**The biaxial strain in the (0001) plane that gives MoN (P6_3/mmc) a chosen mean nearest-neighbour distance**

Here, PBEsol calculations in the unnamed code locate the biaxial strain in the (0001) plane that gives MoN (P6_3/mmc) a mean nearest-neighbour distance of 2.159 Å to within 0.001 Å. Only the settings -1.6, -0.8, 0, +0.8 and +1.6 % are available for this search.

The search begins at 0 %, which yields 2.146 Å. The current value is too low. It is known that stretching a crystal usually moves its atoms apart. This points the search to +0.8 %, and the run there gives 2.152 Å. A straight line through the last two runs reaches the target at about +1.73 %. The nearest available setting is +1.6 %, and it gives 2.159 Å. With this result inside the tolerance, the search concludes after three runs.